# Share of Ni replaced by Mn required for a target lattice parameter c in ZrNi (Cmcm)

This search determines the share of Ni replaced by Mn that gives ZrNi (Cmcm) a lattice parameter c of 4.1029 Å within 0.0060 Å. Each run is a PET-MAD-S 1.6 calculation in UPET. The available settings are limited to 0, 8.33, 12.5 and 25 %.

At 8.33 %, the first calculation gives 4.1160 Å. The value is too high. A single run gives no direction, so a second run follows at 12.5 %, giving 4.1288 Å. Since the last step moved the value away from the target, the next setting is 0 %, on the opposite side. The result is 4.0838 Å. Between 0 % and 8.33 % no further setting is available, and the target of 4.1029 Å falls between their results. Neither is close enough. 8.33 % comes nearest with 4.1160 Å. A linear estimate puts the target at roughly 4.9 %.